Calculations with rVV10 in VASP determine the pressure that brings the lattice parameter c of HfPtTe4 (P2/m) to 6.8349 Å within 0.0080 Å. The available settings are limited to 0, 1, 2 and 4 GPa.

At 0 GPa: 6.9134 Å. 2 GPa comes next, because the value is too high and pressure usually shortens the lattice parameters. It yields 6.8400 Å. The search is complete after two runs, as this result lies within tolerance.